Objective: one of 10 crystals of space group P3m1 with a minimum direct gap of 0.84 eV, to within 0.05 eV. Method: LDA (VWN) in FLEUR, one candidate per run. Input structures were relaxed with r2SCAN in a separate step.

For guidance, the already known mean atomic mass of the candidates is tabulated below.

| candidate | mean atomic mass (u) |
|---|---|
| ZrSiC2 | 35.83 |
| MgZn2O3 | 33.84 |
| Al2BAs3 | 48.26 |
| NaAgBr2 | 72.67 |
| Zn3HgTe4 | 113.39 |
| Ga2BSbAs2 | 70.31 |
| Zn3HgS4 | 65.62 |
| Cd2HgS3 | 86.93 |
| Al2InAs3 | 65.59 |
| AlBN2 | 16.45 |

The selection is guided by earlier results for crystals of space group P3m1: in these, the minimum direct gap mostly falls as the mean atomic mass rises. The first calculation, for Ga2BSbAs2, yields 0.60 eV. The last value lies below the target. Moving to a lower mean atomic mass, Zn3HgS4 (65.62 u) is calculated, and 0.65 eV is obtained. The result is too low. Next is a crystal with a lower mean atomic mass: Al2InAs3, with 65.59 u. It gives 0.64 eV. Al2InAs3 departs from the assumed trend, so factors other than mean atomic mass also contribute. The search continues. To bring the result up, a candidate with a lower mean atomic mass is needed. The next calculation is for Al2BAs3, with a mean atomic mass of 48.26 u, and gives 0.43 eV. The value for Al2BAs3 does not follow the expected dependence on mean atomic mass. The search proceeds with the remaining candidates. Being too low, this result points to a crystal with a lower mean atomic mass. The choice falls on ZrSiC2 (35.83 u), which yields 0.83 eV. The crystal therefore matches the target of 0.84 eV within tolerance, after five runs.